This search looks for the pressure at which the density of MgHgS2 (P-4m2) comes to 5.11 g/cm³, within 0.01 g/cm³. Each run uses r2SCAN in VASP. Only the values 0, 1, 2 and 4 GPa can be sampled in the calculations.

The starting point is 0 GPa. It gives 4.95 g/cm³.

The value is too low at this point. We moved to 1 GPa, since pressure raises the density. The new value is 5.03 g/cm³.

From a straight line through the last two points, the target lies at about 2.0 GPa. The run at 2 GPa gives 5.11 g/cm³.

This value is close enough to the target. The search is complete after three runs.